The goal was to identify which of 13 crystals that contain carbon has an isotopically pure lattice thermal conductivity at 300 K of 184.69 W/(m K) to within 10.00 W/(m K). For this purpose, the isotopically pure lattice thermal conductivity at 300 K was calculated with PBEsol in VASP, one candidate after another.

For each candidate, the transverse speed of sound obtained in earlier calculations is given in the table below.

| candidate | structure | transverse speed of sound (km/s) |
|---|---|---|
| SiC7 | P-43m | 10.010 |
| GeSiC2 | P-4m2 | 5.993 |
| GePbC2 | P-4m2 | 3.298 |
| CaCdC2O6 | R-3 | 2.950 |
| RbAlC2O6 | R-3 | 3.321 |
| TiC | zinc blende | 2.954 |
| CO2 | P4_12_12 | 6.544 |
| Si7PbC8 | F-43m | 5.750 |
| CsAlC2O6 | R-3 | 3.021 |
| Si7C | I-42m | 5.414 |
| Si7SnC8 | F-43m | 6.479 |
| MgCN2 | R-3m | 3.236 |
| Si3C5 | P-43m | 8.171 |

The choice of candidates was guided by earlier results for crystals that contain carbon, in which a higher transverse speed of sound mostly goes together with a higher isotopically pure lattice thermal conductivity at 300 K. The first candidate, CaCdC2O6, gives an isotopically pure lattice thermal conductivity at 300 K of 3.51 W/(m K). The value falls short of the target, and we therefore selected Si7SnC8, whose transverse speed of sound of 6.479 km/s is higher. Its calculation gives 188.07 W/(m K). The search concludes with Si7SnC8, whose value of 188.07 W/(m K) lies within the tolerance, after two runs.